In-plane Young's modulus of PbBr2 (single layer) as a function of share of Pb replaced by Cd

The target is an in-plane Young's modulus of 17.9 N/m for PbBr2 (single layer), within 0.6 N/m. To find the share of Pb replaced by Cd that gives it, runs with r2SCAN in the unnamed plane-wave code were made. For this search, the permitted settings are 0, 33.3, 66.7 and 100 % and no others.

The first run, at 0 %, gives 14.8 N/m. Because the opening run already used the outermost setting and came out too low, the search could move in one direction only. The next run used 33.3 %, with the result 17.9 N/m. This lies within the tolerance, and the search ends here.